## Tuning the density of SrZrSnPbO6 (P4/mmm) by pressure

This protocol describes a search for the pressure at which the density of SrZrSnPbO6 (P4/mmm) equals 7.43 g/cm³ within 0.02 g/cm³. All runs use PBEsol in VASP. Each run must use one of the settings 0, 2.5, 5 and 7.5 GPa. Other settings are not available.

We start at 0 GPa and obtain 7.21 g/cm³.

Known from physics: pressure raises the density. With the current value too low, the search moves to 5 GPa and obtains 7.42 g/cm³.

The target is reached within the tolerance after two runs, and the search is complete.